Among films that contain tin: which crystal has the ionisation energy we need

The task: among 10 films that contain tin, find one whose ionisation energy is 5.86 eV, within 0.06 eV. We run PBEsol in Quantum ESPRESSO 7.5 for one crystal at a time. From earlier calculations, each candidate has a known band gap. The table collects them.

| candidate | crystal structure | film | band gap (eV) |
|---|---|---|---|
| Sn5Te4Se(11-20) | R-3m | 4.4 Å | 0.84 |
| SnPbTeS(11-20) | R3m | 4.3 Å | 1.20 |
| Ca2ZrSnS6(010) | P2_1/c | 7.0 Å | 1.24 |
| BaSrTiSnO6(100) | I-4 | 5.7 Å | 2.95 |
| SnS(010) | Pnma | 6.0 Å | 0.66 |
| Ge4SnTe4S(11-20) | R3m | 6.3 Å | 0.38 |
| CdSnO3(0001) | R-3 | 10.0 Å | 1.65 |
| SnS2(001) | Fd-3m | 5.2 Å | 1.28 |
| Li2SnN2(10-11) | P-3m1 | 10.0 Å | 0.78 |
| CdSnTeSe(11-20) | R3m | 8.5 Å | 0.60 |

Earlier results for films that contain tin link the two properties: a larger band gap mostly comes with a higher ionisation energy. This holds for films that contain tin, and we use it to guide the choice.

We start with SnS(010). The result is 4.94 eV. Too low. The next candidate should have a larger band gap. We choose SnS2(001), whose band gap is 1.28 eV, and get 5.91 eV. That is close enough to 5.86 eV. This crystal is the one we wanted.